Question: at what strain along [1-100] under uniaxial stress does the minimum direct gap of Sb3AsSe3 (R3m) reach 1.139 eV, within 0.007 eV? I answered this with LDA calculations in VASP. Only -2.4, -1.2, 0, +1.2 and +2.4 % can be run, and nothing in between.

At 0 % the result is 1.106 eV. That is too low, and one run does not show which direction helps, so I ran -2.4 % as well: 1.025 eV. The last two runs, joined by a straight line, reach the target at roughly +1.0 %. At +1.2 %, the nearest possible setting, the result is 1.134 eV. The target was 1.139 eV, and this result is within the tolerance, which ends the search.